Calculations with LDA in VASP 6.6.1 were used to find the pressure that brings the density of Al2Ga2Se3S (P3m1) to 4.7 g/cm³ within 0.1 g/cm³. The computed settings are restricted to 0, 1.5, 3 and 6 GPa.

The search starts at 0 GPa, with a result of 4.2 g/cm³. The value obtained so far is too low, and pressure raises the density. The search therefore moved to 3 GPa, where the result is 4.5 g/cm³. A straight line through the last two runs reaches the target at about 5.0 GPa. The nearest available setting is 6 GPa, which gives 4.7 g/cm³. With this result inside the tolerance, the search is complete. It required three runs.